Task: among 9 films with (11-20) faces that contain sulfur, find one whose electron affinity is 3.8 eV, within 0.1 eV. Candidates are computed one after another. We use WC in GPAW. The structures used here come from a relaxation with PBE.

The band gaps below are taken from earlier calculations, one per candidate.

| candidate | crystal structure | film | band gap (eV) |
|---|---|---|---|
| Cd2HgSeS2(11-20) | P3m1 | 8.6 Å | 1.2 |
| Zn2SeS(11-20) | R3m | 5.9 Å | 2.2 |
| KBiS2(11-20) | R-3m | 4.2 Å | 2.2 |
| Cd2SeS(11-20) | R3m | 6.4 Å | 1.5 |
| In2CS(11-20) | R3m | 7.7 Å | 0.5 |
| SnPb2SeS2(11-20) | P3m1 | 4.3 Å | 1.4 |
| ZnS(11-20) | wurtzite | 7.7 Å | 2.6 |
| Pb2TeS(11-20) | R-3m | 8.9 Å | 1.2 |
| GaAuTeS(11-20) | R3m | 8.5 Å | 1.1 |

The choice rests on earlier results for films with (11-20) faces that contain sulfur. There, a larger band gap mostly comes with a smaller electron affinity.

1. The first candidate is In2CS(11-20). Its electron affinity comes out as 4.4 eV.
2. The result lies above the target. So we move to a larger band gap. GaAuTeS(11-20), with 1.1 eV, gives 4.2 eV.
3. This is too high. So a crystal with a larger band gap comes next. That is Cd2SeS(11-20), with a band gap of 1.5 eV. It gives 4.3 eV.
4. This result of Cd2SeS(11-20) runs against the guide. So the band gap is not the only thing that counts. We go on with the search. A larger band gap is sought in the next candidate because the last result lies above the target. This leads to Zn2SeS(11-20), with 2.2 eV, which gives 3.8 eV.

This crystal meets the target of 3.8 eV. The search stops here.